The target is a degree of spin polarisation near the Fermi level of 78 %, with a tolerance of 3 %. The candidates are 11 crystals that contain ruthenium. The degree of spin polarisation near the Fermi level comes from r2SCAN calculations in the unnamed plane-wave code, one crystal at a time. Structures were relaxed beforehand with PBE. Known values of mean atomic mass for the candidates:

| candidate | mean atomic mass (u) |
|---|---|
| BaSrRu2O6 (I-42m) | 52.3 |
| MnCoRu2 (Imm2) | 79.0 |
| Ni3Ru (R-3m) | 69.3 |
| Ni3Ru3P4 (Pmm2) | 60.3 |
| NiCu2Ru (Cm) | 71.7 |
| Fe2NiRu (P4/mmm) | 67.9 |
| Ag2Pt3Ru5 (Cmmm) | 130.6 |
| NiAgRu (Fmm2) | 89.2 |
| KGdRu2S6 (P4/mmm) | 59.1 |
| TiRu2BiO6 (R3) | 55.5 |
| CuAuPtRu (Pmm2) | 139.2 |

Earlier data on crystals that contain ruthenium link the mean atomic mass to the degree of spin polarisation near the Fermi level. A higher mean atomic mass there mostly means a lower degree of spin polarisation near the Fermi level. This directs the search. The first candidate is Ag2Pt3Ru5. Its degree of spin polarisation near the Fermi level comes out at 16 %. This is too low. A crystal with a lower mean atomic mass is next: Ni3Ru, with 69.3 u. It gives 33 %. Too low. BaSrRu2O6 is chosen next for its lower mean atomic mass of 52.3 u. The result is 76 %. The crystal meets the target. No further candidates are needed.